Searching over the strain along [001] under uniaxial stress for a wanted band gap in MgZnSi2N4 (P2_1)

We look for the strain along [001] under uniaxial stress that brings the band gap of MgZnSi2N4 (P2_1) to 3.672 eV (tolerance 0.010 eV), calculating with PBE in Quantum ESPRESSO 7.5. Calculations can be done at -4.5, -3, -1.5 and 0 % and at no other setting.

The search begins at 0 %, with a result of 3.528 eV. We started at the end of the range, and the result came out too low. That leaves settings on one side only. Next is −1.5 %, which gives 3.607 eV. A linear estimate from the last two points puts the target near −2.7 %. We run the closest available setting, −3 %, and get 3.678 eV. That is within the tolerance, so the search stops here.